**Which biaxial strain in the (11-20) plane gives ZnSiN2 (R3m) the minimum direct gap I want**

At which biaxial strain in the (11-20) plane does the minimum direct gap of ZnSiN2 (R3m) reach 0.313 eV, within 0.040 eV? I answered this with PBEsol calculations in Quantum ESPRESSO. The only settings available for runs are 0, +1.5, +3 and +4.5 %.

The first run, at 0 %, gives 0.730 eV. Since the starting setting was already an extreme one and the result was too high, I could only move in one direction. The next run, with +3 %, gives 0.405 eV.

From a linear estimate over the last two runs, the target should be near +3.8 %. The nearest setting I can use is +4.5 %: 0.227 eV. Between +3 % and +4.5 % there is no further setting to try, and neither result is close enough to 0.313 eV. The nearer of the two is +4.5 %, at 0.227 eV. If the result changed linearly between them, the target would be reached near +3.8 %.